The aim is to locate the share of In replaced by Al for which the band gap of In4Sb3As (P-43m) comes to 0.55 eV within 0.06 eV, using r2SCAN in GPAW. The geometries used here come from an earlier relaxation with PBEsol. Runs are only possible at 0, 25, 50, 75 and 100 %, so the answer has to come from one of those settings.

The first run, at 100 %, gives 1.16 eV.

The first run used the setting at the very end of the range, and its result was too high, so the search continued with the settings on the only side left, beginning with 75 %. It gave 0.89 eV.

Following a linear estimate based on the last two runs, the target lies near 44 %. The nearest available choice, 50 %, gives 0.59 eV.

This is close enough to the target of 0.55 eV, and the search ends after three runs.